The task is to find, among 13 crystals of two elements, a crystal whose density is 2.66 g/cm³ within 0.60 g/cm³. Each candidate is computed in turn with WC in SIESTA.

We start from the mean atomic mass, which is known for all candidates:

```
candidate     structure  mean atomic mass (u)
Zn2Au      antifluorite                   109
Au7Pd              Cmmm                   186
InBi             P4/nmm                   162
Pd3Pt        Cu3Au type                   129
VH2            fluorite                    18
TiSi               Cmmm                    38
CsK4               C2/m                    58
Ge5C               P3m1                    63
LiIn              Fd-3m                    61
Si5C3             P-43m                    22
MgSe           wurtzite                    52
ZnPd             P4/mmm                    86
AgPt3            I4/mmm                   173
```

Here we rely on earlier results for crystals of two elements, in which a higher mean atomic mass mostly goes together with a higher density.

Starting with Ge5C, the calculation gives a density of 5.28 g/cm³.

Too high, then. Next is TiSi, whose mean atomic mass of 38 u is lower, and it yields 4.41 g/cm³.

To bring the value down, Si5C3 is calculated (mean atomic mass 22 u, lower): 2.89 g/cm³.

With this crystal the search ends after three runs.